# Searching crystals of four elements for a given minimum direct gap

The task in this entry is to find, among 16 crystals of four elements, one whose minimum direct gap is 0.5 eV within 0.1 eV. Each candidate is calculated separately with PBEsol in GPAW.

The mean nearest-neighbour distance of each candidate is known from earlier calculations and is listed below.

| candidate | mean nearest-neighbour distance (Å) |
|---|---|
| MgCdTeS (P3m1) | 2.547 |
| Ba3CaNb2O9 (P6_3/mmc) | 2.144 |
| BaZr2PbO6 (I4mm) | 2.175 |
| Cs2AuAsF6 (Fm-3m) | 2.320 |
| CsGeI2Br (Pmm2) | 2.974 |
| Bi4PIO4 (C2/m) | 2.414 |
| NaAgH2F4 (C2/m) | 1.448 |
| Be3HgSe2S2 (Pmm2) | 2.211 |
| MgCd3Se2S2 (Amm2) | 2.522 |
| CaSn2PbO6 (Fm-3m) | 2.188 |
| Mg4HfSnO8 (P2/m) | 2.038 |
| Ba3Si6N4O9 (P3) | 1.793 |
| ScZn2CuS4 (I-42m) | 2.320 |
| Cs2SnPbBr6 (P4/m) | 3.073 |
| NaLiNb2O6 (R3) | 1.946 |
| LiLu4ScS8 (F-43m) | 2.501 |

In earlier results for crystals of four elements, crystals with a larger mean nearest-neighbour distance mostly had a smaller minimum direct gap. I rely on this when picking the next candidate.

The first candidate is Cs2AuAsF6, and its minimum direct gap comes out as 1.5 eV.

Since the result lies above the target, I choose a candidate with a larger mean nearest-neighbour distance. It is MgCd3Se2S2 (2.522 Å), and the result is 1.1 eV.

A linear estimate from the last two results places the target near a mean nearest-neighbour distance of 2.825 Å. The closest remaining candidate is CsGeI2Br (2.974 Å). It gives 0.5 eV.

The search is complete after three runs, since this is the crystal sought.